This section searches 12 crystals of space group Pm-3m that contain silicon for a density of 5.38 g/cm³ within 0.10 g/cm³. Each candidate is calculated in turn with PBEsol in the unnamed plane-wave code. We start from the known mean atomic mass of the candidates, listed below.

| candidate | mean atomic mass (u) |
|---|---|
| Si4Ge3Sn | 56 |
| Pd3RuSi8 | 54 |
| SiB6 | 13 |
| NiPd3Si8 | 50 |
| Co3NiSi8 | 38 |
| NbSi3N4 | 29 |
| Hf3SiN4 | 77 |
| Ca3SiO | 33 |
| Ca3SiN | 32 |
| Co3RuSi8 | 42 |
| Si4GeSn3 | 68 |
| NiRu3Si8 | 49 |

Among crystals of space group Pm-3m that contain silicon, a higher mean atomic mass mostly goes with a higher density, according to earlier results. The search uses this to pick the next candidate.

1. We calculate Si4Ge3Sn first and obtain 5.02 g/cm³.
2. The value falls short of the target, so we move to Si4GeSn3, whose mean atomic mass of 68 u is higher. It gives 5.42 g/cm³.

This crystal meets the target of 5.38 g/cm³, and the search stops.